Let's find, for SrCaTi2O6 (Cmmm), the biaxial strain in the (001) plane at which the volume per atom is 11.968 Å³, allowing 0.030 Å³ either way. The calculations are done with RPBE+U in the unnamed code. Before guessing, remember that the setting can only be -2, -1, 0, +1 and +2 %, because those are the runs we are able to do.

Our first run is at 0 %, and it returns 12.284 Å³.

With the value too high, and given that stretching a crystal usually gives it more volume, the next setting to try is −1 %. It gives 12.130 Å³.

From a linear estimate based on the last two runs, the target should be near −2.1 %, so the next run is at −2 %, the nearest available, giving 11.980 Å³.

Close enough to 11.968 Å³, and the search ends after three runs.